The biaxial strain in the (0001) plane at which the density of Al2SeS (P-6m2) reaches 3.12 g/cm³, within 0.01 g/cm³, is sought by calculations with LDA in Quantum ESPRESSO 7.5. Calculations can be carried out at -3.6, -2.4, -1.2 and 0 % and at no other settings.

A first run is made at 0 % and gives 3.07 g/cm³. The value obtained so far is too low. Since stretching a crystal usually lowers its density, -2.4 % was run next, and 3.18 g/cm³ was obtained. A straight-line estimate through the last two points gives about -1.1 %. The nearest available setting is -1.2 %, and it yields 3.12 g/cm³. This lies within the tolerance of the target, and the search is stopped here.

All runs described above are listed below in the order in which they were made.

```
strain (%)  density (g/cm³)
0                      3.07
-2.4                   3.18
-1.2                   3.12
```